We sought the pressure at which the shortest interatomic distance of Bi2Pt (Pa-3) reaches 2.698 Å, within 0.005 Å, using PBEsol calculations in the unnamed code. Runs are available at -2, -1, 0, 0.3, 0.7, 1.5, 3, 5, 7.5 and 10 GPa and at no other settings.

At 0.3 GPa, the calculated value is 2.774 Å. The value obtained so far is too high. Since pressure usually brings the atoms closer together, the next run was made at 3 GPa, which gives 2.750 Å. A straight line through the last two runs reaches the target at about 8.85 GPa. The nearest available setting is 10 GPa, which gives 2.700 Å. This meets the target within the tolerance, and the search is therefore complete.